For HfS2 (CdI2 type), the strain along [11-20] under uniaxial stress is sought at which the volume per atom comes to 21.59 Å³ (within 0.01 Å³). The runs use PET-OMat-S+D3(BJ) in UPET. Runs are possible only at the following settings: -0.75, 0, +0.75 and +1.5 %.

Starting at 0 %, the result is 21.49 Å³. +0.75 % is chosen next, because the value is too low and stretching a crystal usually gives it more volume. It gives 21.59 Å³. This matches the target of 21.59 Å³ within the tolerance, so the search ends after two runs.